Selecting a crystal from crystals that contain lanthanum by its mean nearest-neighbour distance

Goal: one of 11 crystals that contain lanthanum with a mean nearest-neighbour distance of 2.97 Å, within 0.04 Å. Candidates are calculated singly with PET-MAD-S 1.6 in UPET.

I start from the known mean atomic mass of the candidates, listed here.

\begin{tabular}{lrr}
\hline
candidate & structure & mean atomic mass (u) \\
\hline
LaCo2B2 & I4/mmm & 55.68 \\
SrLaAuSi3 & Amm2 & 84.63 \\
La2C3 & I-43d & 62.77 \\
LaAl3Cu & I4mm & 56.68 \\
La2CdPd2 & P4/mbm & 120.61 \\
LaScO3 & Pnma & 46.37 \\
LaPd3 & Cu3Au type & 114.54 \\
LaFe2Ge2 & I4/mmm & 79.17 \\
LaYCF & R3m & 64.71 \\
LaNiBN & P4/nmm & 55.60 \\
LaIrGe3 & I4mm & 109.80 \\
\hline
\end{tabular}

Among crystals that contain lanthanum, a higher mean atomic mass has mostly gone with a larger mean nearest-neighbour distance in earlier results, and this guides my choice. I start with SrLaAuSi3, which gives 2.67 Å. That is too low, so I take a crystal with a higher mean atomic mass next: LaIrGe3, whose mean atomic mass is 109.80 u. It gives 2.59 Å. With LaIrGe3 the result went the wrong way, which shows that the mean atomic mass is not the only factor. I carry on. Since the result is too low, La2CdPd2 is chosen next for its higher mean atomic mass of 120.61 u, and it gives 2.96 Å. The result lies within the tolerance, so this crystal is the one sought.